Screening crystals that contain cadmium by bulk modulus

This search goes through 11 crystals that contain cadmium to find one with a bulk modulus of 53.30 GPa, within 3.00 GPa. Candidates are calculated one by one with PET-OMAD-S, using UPET. The table below lists the mean nearest-neighbour distance for each candidate. These values come from earlier calculations.

```json
[
  {"candidate": "MgCd2Se2S", "structure": "Imm2", "mean nearest-neighbour distance (Å)": 2.521},
  {"candidate": "Be3Cd3Se5S", "structure": "P3m1", "mean nearest-neighbour distance (Å)": 2.321},
  {"candidate": "Zn2CdO3", "structure": "P3m1", "mean nearest-neighbour distance (Å)": 1.991},
  {"candidate": "Zn2CdSe3", "structure": "I-4m2", "mean nearest-neighbour distance (Å)": 2.478},
  {"candidate": "GaCdSbSe", "structure": "R3m", "mean nearest-neighbour distance (Å)": 2.554},
  {"candidate": "CdGeN2", "structure": "R3m", "mean nearest-neighbour distance (Å)": 1.922},
  {"candidate": "Li3MgCd4", "structure": "P-4m2", "mean nearest-neighbour distance (Å)": 2.859},
  {"candidate": "CdSnN2", "structure": "R3m", "mean nearest-neighbour distance (Å)": 2.086},
  {"candidate": "Cd4Si2GeSnN8", "structure": "P1", "mean nearest-neighbour distance (Å)": 1.911},
  {"candidate": "MgZnCdS3", "structure": "C222_1", "mean nearest-neighbour distance (Å)": 2.402},
  {"candidate": "BeCdTeSe", "structure": "Pmm2", "mean nearest-neighbour distance (Å)": 2.422}
]
```

For crystals that contain cadmium, earlier results give a useful rule: when the mean nearest-neighbour distance is larger, the bulk modulus is mostly lower. The choice below follows this rule. Candidate 1 is CdSnN2, with a calculated bulk modulus of 115.87 GPa. This is too high, so the next candidate should have a larger mean nearest-neighbour distance. We take GaCdSbSe, whose mean nearest-neighbour distance is 2.554 Å. It gives 48.38 GPa. From the last two results, a straight line points to a mean nearest-neighbour distance near 2.520 Å. MgCd2Se2S is nearest among those left, with 2.521 Å, and gives 51.50 GPa. This result is within the tolerance, so this is the crystal being sought.